This example shows how to search for the biaxial strain in the (001) plane that brings the mean nearest-neighbour distance of Pb3Se2S (Immm) to 3.0547 Å, within 0.0010 Å. Each run is a SevenNet-0 calculation in SevenNet. Only the following settings are available for the runs: 0, +1.2, +2.4 and +3.6 %.

The first run, at 0 %, gives 3.0453 Å. So far the value is too low. Since stretching a crystal usually moves its atoms apart, the next setting to try is +2.4 %, which gives 3.0639 Å.

A straight line through the last two runs reaches the target at about +1.2 %. The nearest setting available is +1.2 %, which gives 3.0541 Å. This lies within the tolerance, so the search is finished after three runs.

The runs discussed above are collected in the table below, in the order in which they were carried out.

| strain (%) | mean nearest-neighbour distance (Å) |
|---|---|
| 0 | 3.0453 |
| 2.4 | 3.0639 |
| 1.2 | 3.0541 |